Calculations with PBEsol in GPAW 26.7.0 were used to establish at which share of S replaced by O the mean nearest-neighbour distance of KYS2 (R-3m) comes to 2.62 Å, with a tolerance of 0.02 Å. Calculations are available only at 0, 25, 50, 75 and 100 %.

Starting at 50 % gave 2.54 Å.

Being below the target, this value calls for a second run to show which way to go. At 100 %, 2.41 Å was obtained.

A linear estimate from the last two results places the target near 19 %. The closest available setting is 25 %, which gave 2.62 Å.

With this result inside the tolerance, the search was concluded after three runs.